Calculations with PET-OMat-S in UPET 0.3.1 were used to find the biaxial strain in the (0001) plane at which the strain normal to the plane of Li7NbO6 (R3) is 0.633 %, within 0.100 %. The setting can only take the values -2, -1, +1 and +2 %.

I began at -2 % and got 1.431 %.

The value so far is too high. Since a crystal that is stretched in a plane usually gets thinner across it, the next setting to try is -1 %, which gives 0.691 %. This meets the target within the tolerance. Total: two runs.